**Search over biaxial strain in the (001) plane for a chosen mean nearest-neighbour distance in Ga3AlN4 (Pm)**

The mean nearest-neighbour distance of Ga3AlN4 (Pm) is to be brought to 1.9100 Å (tolerance 0.0010 Å) by varying the biaxial strain in the (001) plane. Each run uses SevenNet-l3i5 in SevenNet. Available settings for the runs: -3, -2, -1 and 0 %. No other values can be run.

At 0 % the first run gives 1.9339 Å. The value is too high. Stretching a crystal usually moves its atoms apart, so the search moves to −1 %, which gives 1.9263 Å.

A linear estimate gives about −3.1 %. Run at −3 %, nearest possible: 1.9102 Å. That meets the target 1.9100 Å within tolerance. Search stopped after three runs.